Here I determine the pressure at which ZnSnO3 (R32) reaches a mean nearest-neighbour distance of 1.981 Å, within 0.002 Å, by calculation with rigid-ion Morse in LAMMPS. Runs are only possible at 0, 5, 10 and 15 GPa.

The first run, at 0 GPa, gives 2.021 Å.

The result is too high. I know that pressure usually brings the atoms closer together, so the next setting is 5 GPa. It gives 2.007 Å.

From the last two points, a straight line gives roughly 14.3 GPa. The closest setting I can use is 15 GPa, and it gives 1.982 Å.

This satisfies the tolerance, so no further run is needed.